Setting the volume per atom of Pt (fcc) through the share of Pt replaced by Rh

At what share of Pt replaced by Rh does Pt (fcc) reach a volume per atom of 14.95 Å³, to within 0.08 Å³? I run PET-OMAD-S calculations in UPET to answer that. Keep in mind that the setup allows 0, 25, 50, 75 and 100 % and nothing else.

The first result, at 100 %, is 13.48 Å³. A value below the target came from the very first run, which used an extreme setting. Only the settings on the opposite side are left, and 75 % is tried next, giving 13.83 Å³. The step helps but falls short, so 50 % is next. It gives 14.19 Å³. That is the right direction, but not yet far enough. At 25 %, further on, I get 14.61 Å³. A straight line through the last two results points to about 5 %. I run 0 %, the closest setting available, and it gives 15.00 Å³. That result is close enough to 14.95 Å³, and the search ends after five runs.